Among 10 crystals of four elements, one is to be found whose band gap equals 4.30 eV within a tolerance of 0.30 eV. The candidates are calculated one after another, with GLLB-SC in GPAW 26.7.0. The calculations were performed on structures previously relaxed with PBE. The following table gives the known mean atomic mass of every candidate.

```
candidate      structure  mean atomic mass (u)
YAl4BN6             P3m1                 24.31
BaSrMg4Bi4         P-3m1                115.81
ZnCdHgTe3           Imm2                126.86
MgZnCd2Te4            Cm                103.11
Sc2Ge3Te3Se3        C2/m                 84.32
RbAlSiO4            P6_3                 29.22
Sr2P2CCl2           C2/m                 45.73
ZrHfTi2O8           C222                 41.12
Zr2HfSiO8            I-4                 43.08
ZnGeAsP       I2_12_12_1                 60.98
```

The selection is guided by earlier results for crystals of four elements, in which a higher mean atomic mass mostly accompanies a smaller band gap.

For BaSrMg4Bi4, taken first, the band gap comes out as 1.32 eV.

This is too low, so a crystal with a lower mean atomic mass is taken next: ZnGeAsP, whose mean atomic mass is 60.98 u. It gives 1.07 eV.

The result for ZnGeAsP has moved away from the target, contrary to the rule of thumb, so the mean atomic mass is evidently not all that matters. The search is nevertheless continued. Since the result falls short of the target, the next candidate should have a lower mean atomic mass. RbAlSiO4 is chosen (29.22 u), and 8.49 eV is obtained.

If the last two results are joined by a straight line, the target corresponds to a mean atomic mass of roughly 47.15 u. Among those not yet calculated, Sr2P2CCl2 (45.73 u) is nearest, and the result is 2.69 eV.

From a linear estimate based on the last two results, the target should be met at a mean atomic mass near 41.15 u. The closest candidate left is ZrHfTi2O8, with 41.12 u, for which 4.32 eV is obtained.

The target of 4.30 eV is met by ZrHfTi2O8, for which 4.32 eV is obtained. In all, five runs were needed.